Which of 11 films that contain aluminium has a work function of 4.020 eV, within 0.030 eV? The work function is calculated with PBEsol in GPAW for one candidate at a time.

From earlier calculations, the mean nearest-neighbour distances of the candidates are as follows.

```
candidate        crystal structure    film  mean nearest-neighbour distance (Å)
AlRu2Mo(110)               Heusler   4.3 Å                               2.4731
Al4CuAu(100)                  I422   6.1 Å                               2.5013
Al3NiPt(11-20)                P3m1   6.2 Å                               2.4520
TiAlCoCu(110)                 P4mm   7.9 Å                               2.4322
Al3Ru2(110)                 I4/mmm   8.7 Å                               2.5245
NbAl12(001)                   Im-3   3.8 Å                               2.6966
Al2CoCu(100)                Pmn2_1   8.3 Å                               2.4188
VAl(11-20)                 WC type   4.1 Å                               2.4843
Al3CoNi2(10-10)              P-3m1   7.0 Å                               2.3779
Al6In(100)                    C2/m   9.4 Å                               2.8104
SrAl4(100)                  I4/mmm  13.2 Å                               2.7830
```

Among films that contain aluminium, a larger mean nearest-neighbour distance has mostly gone together with a smaller work function in earlier results, and the choice of candidates follows this trend. The search starts with Al4CuAu(100), which gives 4.567 eV. The result is too high. The next candidate therefore has a larger mean nearest-neighbour distance: SrAl4(100), at 2.7830 Å, which gives 3.695 eV. A linear estimate from the last two results places the target near a mean nearest-neighbour distance of 2.6780 Å. The closest remaining candidate is NbAl12(001), at 2.6966 Å, which yields 4.286 eV. Taken together, the results and the rule that guided the search place the wanted crystal at a mean nearest-neighbour distance between 2.6966 Å and 2.7830 Å. None of the candidates not yet computed falls in this interval, so the search ends without a match. The closest result is that of NbAl12(001), at 4.286 eV.